So, for GaSe (P-6m2): which number of layers brings its electron affinity to 3.427 eV, to within 0.010 eV? We'll work it out with HSE06@PBE, using GPAW 26.7.0. Before any of this, the crystal structures were relaxed using PBE+D3(BJ). We can only run it at 1, 2, 3 and 4 layers, so those are the settings to pick from.

The first run, at 3 layers, gives 3.702 eV. That's too high, and from one run we can't tell which way to go, so we try 4 layers. It gives 3.726 eV. That step took us further off, so we switch sides and try 2 layers. It gives 3.594 eV. The last step helped but fell short. Going on to 1 layer, we get 3.430 eV. That's within the tolerance of the target, so we can stop here.

Here is the whole sequence of runs, first to last.

```
layers,electron affinity (eV)
3,3.702
4,3.726
2,3.594
1,3.430
```